Sought is the crystal among 14 crystals of space group P3m1 with an effective hole mass of 2.13 mₑ, within 0.08 mₑ. The effective hole mass is calculated one candidate at a time with PBEsol in VASP. Earlier calculations give the following values of band gap for the candidates.

| candidate | band gap (eV) |
|---|---|
| BeCd2SeS2 | 0.88 |
| YScAl2In2N6 | 1.39 |
| Ca2Mg4Bi3P | 0.48 |
| Be2Cd4Te3Se3 | 0.30 |
| Mg4CdS5 | 2.12 |
| CaZn5O6 | 0.81 |
| CaBeSeS | 1.62 |
| Li3Ag3I5Br | 1.38 |
| Mg3HgSeS3 | 1.19 |
| Al2Ga4As5P | 0.74 |
| Cd2PbSeS2 | 1.14 |
| Si3SnO8 | 3.20 |
| Mg2Cd2TeSe3 | 0.89 |
| SiGe2SnO8 | 2.72 |

Earlier results for crystals of space group P3m1 show that those with a larger band gap mostly have a larger effective hole mass. This is used to guide the choice of candidates.

An effective hole mass of 0.64 mₑ is obtained for Mg4CdS5, the first candidate. This is too low, so a crystal with a larger band gap is taken next: Si3SnO8, with 3.20 eV. It gives 2.16 mₑ. The search among the crystals ends here, since this one fulfils the condition.